Candidate search by Debye temperature across crystals of space group P-6m2 that contain hafnium

To find which of 9 crystals of space group P-6m2 that contain hafnium reaches a Debye temperature of 261.89 K (within 10.00 K), candidates were run one by one with PET-OMAD-S in UPET 0.3.1.

The table below lists the mean nearest-neighbour distance of each candidate, taken from earlier calculations.

| candidate | mean nearest-neighbour distance (Å) |
|---|---|
| HfTaC2 | 2.241 |
| ZrHfTiN3 | 2.196 |
| HfRuWC | 2.306 |
| HfVN2 | 2.117 |
| HfTi2NbN4 | 2.148 |
| Zr3HfN4 | 2.259 |
| Hf2Be2AlSb | 2.476 |
| Hf2Ta2CN3 | 2.216 |
| HfTaCu2 | 2.767 |

For crystals of space group P-6m2 that contain hafnium, earlier results link a larger mean nearest-neighbour distance to a lower Debye temperature in most cases. The choice of candidates follows that trend. HfTi2NbN4 was calculated first and gives 619.71 K. With the result too high, the search moves to HfTaCu2, whose mean nearest-neighbour distance is 2.767 Å, a larger value. It yields 172.86 K. With the result too low, the search moves to Hf2Be2AlSb, whose mean nearest-neighbour distance is 2.476 Å, a smaller value. It yields 345.78 K. Search status: closed without a match. Based on the results so far and the rule guiding the search, the wanted crystal should have a mean nearest-neighbour distance between 2.476 Å and 2.767 Å. None of the untried candidates falls in that range. The closest result was that of Hf2Be2AlSb, at 345.78 K.